Task: among 12 crystals that contain indium, find one whose band gap is 1.2 eV, within 0.1 eV. The band gap comes from PBE0 calculations in the unnamed code, done one at a time. The structures come from an earlier relaxation with PBEsol.

For each candidate, the mean atomic mass is already available:

| candidate | structure | mean atomic mass (u) |
|---|---|---|
| Sc4InN5 | R-3m | 36.47 |
| Zn2AlGa2InO8 | C2/m | 38.57 |
| GaIn3O6 | R3 | 51.02 |
| MgGaInO4 | R3m | 38.98 |
| InTlTe5 | C2 | 136.74 |
| GaInO3 | R3c | 46.51 |
| AlIn5As3P3 | Pm | 76.56 |
| AlGaIn4As6 | P3m1 | 83.79 |
| AlGaIn4N6 | P3m1 | 53.34 |
| ScZnInO4 | R3m | 41.31 |
| GaIn3N4 | R3m | 58.78 |
| AlGaIn4P6 | P3m1 | 61.82 |

Previous results for crystals that contain indium suggest a link: a higher mean atomic mass mostly comes with a smaller band gap. The choice of candidates follows this.

The first candidate is Zn2AlGa2InO8. Its band gap comes out as 4.7 eV. That is too high, so the next candidate has a higher mean atomic mass: InTlTe5, with 136.74 u. It gives 1.2 eV. This is the crystal the search was aiming for.